On the Debye temperature of crystals that contain tin and the choice of a crystal with a set value

The question is which of 11 crystals that contain tin has a Debye temperature of 475 K, within 6 K. The Debye temperature is calculated with PET-OMAD-S in UPET 0.3.1, one candidate at a time.

The mean nearest-neighbour distance of each candidate is known from earlier calculations and is listed in the following table.

```
candidate    structure  mean nearest-neighbour distance (Å)
SiGe3Sn2          P3m1                                2.537
Zr3HfNi4Sn4      P-43m                                2.622
GaAuSnS4           I-4                                2.338
Ta6SnSb           Pm-3                                2.698
Sn3SbAs2          Immm                                2.855
CdSn2Se2S         P3m1                                2.850
MgSnN2            P3m1                                2.049
Ge11Sn            P3m1                                2.477
CuAu3Sn2Sb2         P2                                2.726
Si4GeSn3          Cmm2                                2.479
Mg4Cu4SnSb3      P-43m                                2.659
```

Earlier results for crystals that contain tin show that those with a larger mean nearest-neighbour distance mostly have a lower Debye temperature, and this trend guided the choice. Starting with Sn3SbAs2, the calculation gives a Debye temperature of 222 K. This is too low, so a crystal with a smaller mean nearest-neighbour distance is taken next: MgSnN2, with a mean nearest-neighbour distance of 2.049 Å. It gives 472 K. This crystal is therefore the one that was sought, and the search ended there.